The task is to find, among 12 crystals of space group Cm, a crystal with an effective electron mass of 0.28 mₑ, within 0.01 mₑ. Candidates are calculated one after another with r2SCAN in the unnamed plane-wave code.

Earlier calculations give the band gap for each candidate, as shown below.

```
candidate     band gap (eV)
AlIn4Sb5               0.39
AlGaIn2Sb3As           0.40
ZnCd2Hg2S5             0.86
Mg4ZnCd2O7             1.87
Ca5MgSe6               3.53
CaInAgSe3              0.76
CaMg3Se4               3.19
Y2ScGa2InN6            1.79
Al2InB3SbAs5           0.57
YAl3Ga2N6              2.92
Ga3AlN4                2.90
Al4SbAs3               1.54
```

The choice is guided by earlier results for crystals of space group Cm, which show that those with a larger band gap mostly have a larger effective electron mass. The calculation for CaInAgSe3, the first candidate, yields 0.19 mₑ. The value is below the target, which points to a larger band gap. Accordingly, Mg4ZnCd2O7 (band gap 1.87 eV) is calculated and gives 0.28 mₑ. The result falls within the tolerance, and the search among the crystals stops here after two runs.